**The pressure at which SbAsTe2Se (C2) reaches a desired lattice parameter a**

To find where the lattice parameter a of SbAsTe2Se (C2) comes to 10.1375 Å, within 0.0200 Å, we vary the pressure and calculate each setting with LDA in CP2K. Only the settings 0, 1, 2, 3 and 4 GPa are available for calculation.

Starting at 3 GPa, we get 10.0668 Å. So far the result is too low, and physics points the way: pressure usually shortens the lattice parameters. The search therefore tries 1 GPa and obtains 10.2129 Å. A straight line through the last two runs reaches the target at about 2.0 GPa. The nearest available setting is 2 GPa, and it gives 10.1307 Å. The value falls inside the tolerance around the target, which ends the search after three runs.